At which biaxial strain in the (11-20) plane does the mean nearest-neighbour distance of Si4SnC5 (P3m1) reach 1.9340 Å, within 0.0007 Å? Calculations with GFN1-xTB in tblite answer this. We can compute results at 0, +0.5, +1 and +1.5 %, and at no other setting.

A first run at +1.5 % gives 1.9483 Å. A value that is too high calls for a change of setting. Since stretching a crystal usually moves its atoms apart, the change went toward +1 %. This gave 1.9439 Å. A straight line through the last two runs reaches the target at about -0.13 %. The nearest available setting is 0 %. It gives 1.9336 Å. This matches the target within the tolerance, so the search ends after three runs.